## A target minimum direct gap among crystals that contain boron

We search 10 crystals that contain boron for a minimum direct gap of 1.307 eV. The tolerance is 0.100 eV. Candidates are calculated one at a time with WC in PySCF 2.15.1. The atomic positions and cells had already been relaxed with r2SCAN. The mean atomic mass is available for all candidates:

<table>
<tr><th>candidate</th><th>structure</th><th>mean atomic mass (u)</th></tr>
<tr><td>NbBO4</td><td>I4_1/amd</td><td>28</td></tr>
<tr><td>BAs</td><td>zinc blende</td><td>43</td></tr>
<tr><td>BSbO4</td><td>I4_1/amd</td><td>33</td></tr>
<tr><td>B2AsP</td><td>Cm</td><td>32</td></tr>
<tr><td>B2SbAs</td><td>Cm</td><td>55</td></tr>
<tr><td>InBN2</td><td>P3m1</td><td>38</td></tr>
<tr><td>BN</td><td>zinc blende</td><td>12</td></tr>
<tr><td>Al2BAsP2</td><td>P3m1</td><td>34</td></tr>
<tr><td>B2PN</td><td>P3m1</td><td>17</td></tr>
<tr><td>BP</td><td>zinc blende</td><td>21</td></tr>
</table>

For crystals that contain boron, mean atomic mass and minimum direct gap tend to move in opposite directions. A higher mean atomic mass mostly means a smaller minimum direct gap. This trend steers the search.

1. Starting with BP, we obtain 3.421 eV.
2. The result is too high. B2AsP has a higher mean atomic mass, namely 32 u. It comes out at 1.331 eV.

This is the crystal we wanted. No further candidates are needed.